**Screening crystals of space group R-3m by elastic constant C11**

The task was to find, among 14 crystals of space group R-3m, one whose elastic constant C11 was 405 GPa within 10 GPa. Candidates were calculated one at a time with PET-OMat-S in UPET.

Each candidate's mean nearest-neighbour distance, taken from earlier calculations, is given in the table.

```
candidate   mean nearest-neighbour distance (Å)
NbWSi2                                   2.5266
GaTlFe2Co4                               2.4432
HfVO4                                    2.1084
Al5Ni2                                   2.5194
AlNiCu2                                  2.5245
LiBiS2                                   2.7668
W2SiC                                    2.2730
TiCu                                     2.6956
Ti2SiC                                   2.2682
NbMo                                     2.7462
V5C2N3                                   2.0590
Li5BrCl4                                 2.6006
Cu5Ir                                    2.4156
NbCr4C5                                  2.0640
```

The choice was guided by earlier results for crystals of space group R-3m: a larger mean nearest-neighbour distance mostly went with a lower elastic constant C11. The first candidate was NbMo, with an elastic constant C11 of 259 GPa. Since the result was too low, we chose GaTlFe2Co4, with a smaller mean nearest-neighbour distance of 2.4432 Å. It gave 266 GPa. This was too low, so the next candidate had a smaller mean nearest-neighbour distance: HfVO4, at 2.1084 Å. It gave 398 GPa. That matched the target of 405 GPa, so the search stopped after three runs.